Goal: find among 11 crystals that contain tin a crystal whose estimated Vickers hardness is 6.3 GPa, within 0.2 GPa. Each candidate was calculated separately with PBE in VASP. Earlier calculations had given the volume per atom for every candidate, as shown in the following table.

| candidate | structure | volume per atom (Å³) |
|---|---|---|
| Ge3Sn5 | P-43m | 31.662 |
| Si5Sn3 | P-43m | 25.809 |
| Si6GeSn | P-42m | 22.492 |
| SiSn | P-3m1 | 27.832 |
| Si9Sn | I-4 | 21.674 |
| Sn5C3 | P-43m | 20.862 |
| Si2Ge3Sn | Pmn2_1 | 24.378 |
| Si3Sn | P3m1 | 23.927 |
| Si10GeSn | Cm | 21.792 |
| Si3SnC4 | P-43m | 11.780 |
| GeSn | P3m1 | 30.098 |

Earlier results had shown that, for crystals that contain tin, the volume per atom and estimated Vickers hardness mostly move in opposite directions, a larger volume per atom going with a lower estimated Vickers hardness. This informed the choice.

A first calculation for Si6GeSn gave 7.9 GPa. The value was above the target. We moved to a larger volume per atom and took Si3Sn (23.927 Å³), which gave 6.6 GPa. Joining the last two results by a straight line gave a volume per atom of about 24.258 Å³. We took Si2Ge3Sn, the nearest remaining candidate at 24.378 Å³, and got 6.9 GPa. This went the wrong way for Si2Ge3Sn, contrary to the rule of thumb. Clearly the volume per atom did not account for everything, and the search continued. Since the result was too high, we chose SiSn, with a larger volume per atom (27.832 Å³). Its result was 3.0 GPa. From a linear estimate through the last two results, the target lay near a volume per atom of 24.909 Å³. Of the candidates left, Si5Sn3 came closest with 25.809 Å³. It gave 6.3 GPa. It was within the tolerance, so this crystal was the one sought and the search stopped.